## Which of the crystals with the cubic perovskite structure has the wanted elastic constant C11

The target is an elastic constant C11 of 61.48 GPa, within 10.00 GPa, and the candidates are 9 crystals with the cubic perovskite structure. Calculations with PBEsol in GPAW are run for one of them at a time. For each candidate the formation energy is known from earlier calculations, and the values are as follows.

```
candidate  formation energy (eV/atom)
CaSiO3                         -2.912
LiPbH3                          0.150
SrCuH3                         -0.377
CsCdI3                         -1.133
MgTiO3                         -2.577
CsHfF3                         -2.357
HfPbO3                         -2.522
CsPbCl3                        -1.558
TaAgO3                         -1.963
```

Among crystals with the cubic perovskite structure, a higher formation energy has mostly gone with a lower elastic constant C11 in earlier results. We use this to decide which candidate to try. For CsCdI3, the first candidate, the elastic constant C11 is 41.56 GPa. Since the value is too low, we pick a candidate with a lower formation energy. That is TaAgO3, at -1.963 eV/atom, which yields 455.62 GPa. That is too high, so we turn to a crystal with a higher formation energy: CsPbCl3, whose formation energy is -1.558 eV/atom. It gives 59.89 GPa. The search is complete after three runs, since this crystal meets the requirement.